# Determination of the biaxial strain in the (001) plane at which Co2Ni2SiGe3 (Pm) attains a specified density

For Co2Ni2SiGe3 (Pm), the biaxial strain in the (001) plane is to be found at which the density equals 7.97 g/cm³ within 0.01 g/cm³. Runs are made with PBEsol in GPAW. Calculations are available only at the settings -0.8, 0, +0.8 and +1.6 %.

The first run, at 0 %, gives 7.91 g/cm³. So far the value is too low. It is known that stretching a crystal usually lowers its density, and the search is therefore moved to −0.8 %, where 7.97 g/cm³ results. The target of 7.97 g/cm³ is thus reached within the tolerance, and the search ends here.